At which pressure does the change in volume per atom of PtSiSnC (P3m1) reach −9.06 %, within 0.30 %? PET-OMat-S calculations in UPET 0.3.1 answer this. The answer is limited to the computed settings, which are 3, 6, 9 and 12 GPa.

The search begins at 3 GPa with a result of −2.67 %. A value above the target at the end of the range leaves only one direction open. The run with 6 GPa comes next and gives −5.07 %. By linear estimate from the last two runs, the target lies near 11.0 GPa. The run at 12 GPa, the closest setting available, gives −8.97 %. The result meets the target of −9.06 % within the tolerance. The search is complete.

The runs described above appear in the following table in order of execution.

```
pressure (GPa)  change in volume (%)
3                              −2.67
6                              −5.07
12                             −8.97
```